# Selecting from crystals of space group I-4m2 by band gap

This search aims to identify, among 10 crystals of space group I-4m2, one whose band gap equals 1.43 eV within 0.06 eV. The band gap of each candidate is computed individually with PBE+D3(BJ) in Quantum ESPRESSO. The crystal structures had been relaxed with PBEsol beforehand. Values of mean atomic mass, already available for each candidate, are as follows.

```
candidate  mean atomic mass (u)
MgZn2O3                      34
AlGa2Sb3                     89
Mg2Sn3O5                     48
Al5As4P                      47
Cd2HgSe3                    110
Al3BiAs2                     73
Mg2Zn3O5                     32
In5As4P                      90
Cd2HgTe3                    135
Cd2HgS3                      87
```

The choice of the next candidate is guided by earlier results for crystals of space group I-4m2, in which a higher mean atomic mass is mostly accompanied by a smaller band gap.

Beginning with Mg2Sn3O5, the calculation yields a band gap of 0.00 eV. This is below the target, so a crystal with a lower mean atomic mass is taken next. The choice is Mg2Zn3O5, whose mean atomic mass is 32 u, and it gives 1.46 eV. The crystal thus meets the target of 1.43 eV, and the search concludes.